For 11 crystals that contain zinc I look for a band gap of 3.5 eV, allowing 0.1 eV. The band gap is calculated in VASP 6.6.1 with TASK, one candidate after another. Before these calculations I relaxed the crystal structures with a different method, r2SCAN.

The table below gives the known mean atomic mass of all candidates.

| candidate | mean atomic mass (u) |
|---|---|
| HfZnO3 (R-3) | 58.37 |
| Zn3Be2SeS4 (I-4m2) | 42.14 |
| Zn2GaCuTe4 (I-42m) | 96.80 |
| ZnO2 (Pa-3) | 32.46 |
| ZnSiP2 (I-42d) | 38.85 |
| Zn4SiSn3P8 (C2) | 55.85 |
| ZnSnO3 (R-3) | 46.42 |
| ZnWN2 (P6_3/mmc) | 69.31 |
| ZnBeTeSe (Pmm2) | 70.24 |
| ZnAg2SnS4 (Ama2) | 66.01 |
| InGaZnO4 (Imma) | 44.85 |

I choose candidates with the help of earlier results for crystals that contain zinc: in these, the mean atomic mass and the band gap mostly move in opposite directions, so a higher mean atomic mass points to a smaller band gap.

A first calculation, for Zn2GaCuTe4, gives a band gap of 1.5 eV.

The result stays under the target, so the next candidate should have a lower mean atomic mass. For ZnBeTeSe, with 70.24 u, I get 2.7 eV.

A straight line through the last two results puts the target at a mean atomic mass of about 52.53 u. Of the candidates left, Zn4SiSn3P8 comes nearest with 55.85 u, and it gives 1.8 eV.

The result for Zn4SiSn3P8 moved away from the target, against the rule of thumb, so mean atomic mass is not all that counts. I continue the search. To bring the value up I take ZnO2, whose mean atomic mass of 32.46 u is lower. It yields 3.5 eV.

With this result the crystal matches the target, and I stop.